## Screening crystals of space group R3m for a target band gap

Search among 9 crystals of space group R3m for a band gap of 0.40 eV, within 0.03 eV. Method: revPBE in VASP 6.6.1, one candidate per run. All crystal structures come from a prior relaxation with PBEsol. The table lists the mean atomic mass of each candidate, known beforehand.

\begin{tabular}{lr}
\hline
candidate & mean atomic mass (u) \\
\hline
SiGe3 & 61.5 \\
Ge3Sn & 84.1 \\
SrZnGaPt & 104.5 \\
SiC & 20.0 \\
GeSn2C & 80.5 \\
Ge3Pb & 106.3 \\
ZrSiC2 & 35.8 \\
LiGaS2 & 35.2 \\
Si2C3 & 18.4 \\
\hline
\end{tabular}

Earlier results for crystals of space group R3m show that those with a higher mean atomic mass mostly have a smaller band gap. This guides the choice of candidates.

The search begins with ZrSiC2, which gives 1.03 eV. Above target. Ge3Sn, whose mean atomic mass is higher at 84.1 u, gives 0.00 eV. The last two results, joined by a straight line, place the target near a mean atomic mass of 65.3 u. SiGe3, with 61.5 u, is closest of those left. Result: 0.42 eV. This is the crystal that was sought. The search ends.